Worked example: which biaxial strain in the (100) plane yields the wanted volume per atom for ZrHf3Se8 (C2/m)

The volume per atom of ZrHf3Se8 (C2/m) depends on the biaxial strain in the (100) plane. We look for the biaxial strain in the (100) plane at which it equals 23.93 Å³, within 0.07 Å³. All runs use PET-OMat-S+D3(BJ) in UPET. The calculations are limited to the settings -2, -1, 0, +1 and +2 %.

Start with a run at 0 %. This gives 24.30 Å³. The value so far is too high. We know that stretching a crystal usually gives it more volume. This tells us which side to search. The next setting is -2 %, and it gives 23.57 Å³. From the last two points, a straight line predicts the target at roughly -1.0 %. We choose -1 %, which is closest. The result is 23.93 Å³. This lies within the tolerance, so we are done.